## Setting the mean nearest-neighbour distance of HgSe (zinc blende) by varying the pressure

Sought: the pressure that brings the mean nearest-neighbour distance of HgSe (zinc blende) to 2.677 Å, within 0.002 Å. Each run uses PET-MAD-S 1.6 in UPET. The choice is limited to 0, 0.5, 1 and 2 GPa, since calculations are possible at these settings and at no others.

Starting at 0 GPa, the result is 2.685 Å.

It is known that pressure usually brings the atoms closer together. Because the current value is too high, the next run used 1 GPa and obtained 2.667 Å.

The last two runs, joined by a straight line, point to about 0.44 GPa. At 0.5 GPa, the nearest available setting, the result is 2.676 Å.

Since the result is within the tolerance, the search ends.